A crystal with a set density of states near the Fermi level, sought among crystals with the rutile structure

Among 12 crystals with the rutile structure, one with a density of states near the Fermi level of 0.340 states/eV per atom, within 0.010 states/eV per atom, is to be found. Candidates are calculated one at a time with PBE in CP2K 2026.2. The geometries used here come from an earlier relaxation with PBEsol. The mean atomic mass of each candidate is already known and is listed below.

| candidate | mean atomic mass (u) |
|---|---|
| MoO2 | 42.6 |
| PtO2 | 75.7 |
| IrO2 | 74.7 |
| NbS2 | 52.3 |
| Hf2N | 123.7 |
| RuO2 | 44.4 |
| RhO2 | 45.0 |
| OsS2 | 84.8 |
| VO2 | 27.6 |
| Ti2N | 36.6 |
| TaO2 | 71.0 |
| Zr2N | 65.5 |

Among crystals with the rutile structure, a higher mean atomic mass has mostly gone with a lower density of states near the Fermi level in earlier results. The choice is guided by this.

For IrO2, taken first, the density of states near the Fermi level is 0.483 states/eV per atom. Since the last value exceeds the target, a candidate with a higher mean atomic mass is chosen. OsS2 (84.8 u) gives 0.272 states/eV per atom. A straight line through the last two points meets the target at a mean atomic mass of about 81.5 u. PtO2 is taken as nearest, at 75.7 u, and gives 0.471 states/eV per atom. No crystal was found after three runs. A mean atomic mass between 75.7 u and 84.8 u is indicated by the results and by the rule that guided the search. No untried candidate lies in this interval. The nearest value obtained was 0.272 states/eV per atom, for OsS2.